This section searches 15 crystals that contain tellurium for a Young's modulus of 17 GPa, within 2 GPa. Calculations are done individually with UPET, using PET-OMAD-S. Values of volume per atom for each candidate, from earlier calculations, are listed below.

```json
[
  {"candidate": "Mg4Zn2Te3S3", "structure": "Cm", "volume per atom (Å³)": 26.1},
  {"candidate": "Ge4TeSe3", "structure": "R3m", "volume per atom (Å³)": 23.5},
  {"candidate": "Sn4TeSeS2", "structure": "Cmmm", "volume per atom (Å³)": 26.3},
  {"candidate": "Zn3TeSeS", "structure": "Imm2", "volume per atom (Å³)": 23.0},
  {"candidate": "MgCd3Te4", "structure": "Cm", "volume per atom (Å³)": 34.0},
  {"candidate": "AgAu3Hg4Te4I4", "structure": "Pm", "volume per atom (Å³)": 32.9},
  {"candidate": "Tl2SnPbTe4", "structure": "C2/m", "volume per atom (Å³)": 31.9},
  {"candidate": "ZnCd4HgTe4Se2", "structure": "P3m1", "volume per atom (Å³)": 31.2},
  {"candidate": "Pt5Te4", "structure": "P2_1/c", "volume per atom (Å³)": 21.5},
  {"candidate": "KNaHgTe2", "structure": "P-4m2", "volume per atom (Å³)": 36.3},
  {"candidate": "Zn4Te3O", "structure": "P-43m", "volume per atom (Å³)": 23.0},
  {"candidate": "ZnCd3Te3Se", "structure": "R3m", "volume per atom (Å³)": 31.0},
  {"candidate": "Na2Mg3Te4", "structure": "P-43m", "volume per atom (Å³)": 33.4},
  {"candidate": "Hg5Te2Se3", "structure": "R3m", "volume per atom (Å³)": 31.1},
  {"candidate": "Pb4TeS3", "structure": "Pm-3m", "volume per atom (Å³)": 28.0}
]
```

Earlier results show that Young's moduli of crystals that contain tellurium mostly fall as their volumes per atom rise. The choice of candidates follows this.

1. For Pb4TeS3, the first candidate, the calculated Young's modulus is 62 GPa.
2. Too high. Moving to a larger volume per atom, the next run is KNaHgTe2 (volume per atom 36.3 Å³), with a result of 16 GPa.

The result matches the target, which identifies this crystal as the one sought and ends the search.